# Maximum zone-centre phonon frequency without LO shift of CuI (zinc blende) and the pressure required for a given value

Which pressure gives CuI (zinc blende) a maximum zone-centre phonon frequency without LO shift of 148.98 cm⁻¹, to a tolerance of 0.70 cm⁻¹? Runs with PBEsol in VASP settle the question. The settings open to calculation are restricted to 0, 0.5, 1 and 2 GPa.

A first run at 0 GPa gives 145.44 cm⁻¹. The search began at the end of the range. That first value was too low. So the remaining settings all lie on one side. Next comes 0.5 GPa, which gives 149.34 cm⁻¹. The result meets the target within the tolerance, and the search stops here, after two runs.